### Finding the share of In replaced by Al that gives MgIn4CdS8 (F-43m) a chosen density

For MgIn4CdS8 (F-43m), the task is to locate the share of In replaced by Al that gives a density of 4.226 g/cm³, with a tolerance of 0.070 g/cm³. The runs are done with PET-OMAD-S in UPET. We cannot choose the setting freely, because runs are possible only at 0, 25, 50, 75 and 100 %.

At 0 %, the starting point, the result is 4.486 g/cm³. Since the first run, made at the end of the range, gave a value that was too high, every setting that could lower it lies on the same side. We take 50 % next and find 3.878 g/cm³. From a straight line through the two latest points, the target should lie near 21 %. The closest setting available, 25 %, yields 4.196 g/cm³. This is within the tolerance of the target, so the search ends here.